# Finding the biaxial strain in the (001) plane that gives GaP (zinc blende) a target mean nearest-neighbour distance

The question addressed here is what biaxial strain in the (001) plane gives GaP (zinc blende) a mean nearest-neighbour distance of 2.367 Å, to within 0.002 Å. Each step is a calculation with PBEsol, carried out in Quantum ESPRESSO 7.5. The available settings are limited to -2.4, -1.2, 0, +1.2 and +2.4 %.

A first calculation at 0 % returns 2.355 Å. It is known that stretching a crystal usually moves its atoms apart. As the value at this point was too low, +1.2 % was chosen next and returned 2.366 Å. As this is close enough to the target of 2.367 Å, no further runs were needed.